The aim is to find the biaxial strain in the (001) plane at which the volume per atom of Mn2Au (Fmmm) reaches 14.242 Å³, within 0.020 Å³, using PBEsol calculations in VASP. Runs are possible only at the following settings: -1, 0, +1 and +2 %.

Starting at 0 %, the calculation gives 14.119 Å³. So far the result is too low. It is known that stretching a crystal usually gives it more volume. Following this, the search moves to +1 % and obtains 14.246 Å³. Here the result falls within the tolerance around the target 14.242 Å³, and the search ends.